# Finding the biaxial strain in the (100) plane at which AlAg2Pt2As (P4mm) attains a chosen density

Using PBEsol in VASP, I searched for the biaxial strain in the (100) plane at which the calculated density of AlAg2Pt2As (P4mm) equals 11.67 g/cm³ to within 0.01 g/cm³. Calculations can be carried out only at the following settings: -1, -0.5, 0, +0.5 and +1 %.

The initial calculation at 0 % resulted in 11.62 g/cm³. Given that stretching a crystal usually lowers its density, and that the value so far was too low, the appropriate next setting was −1 %. At this setting I found 11.67 g/cm³. The result agrees with the target within the tolerance, and the search was complete after two runs.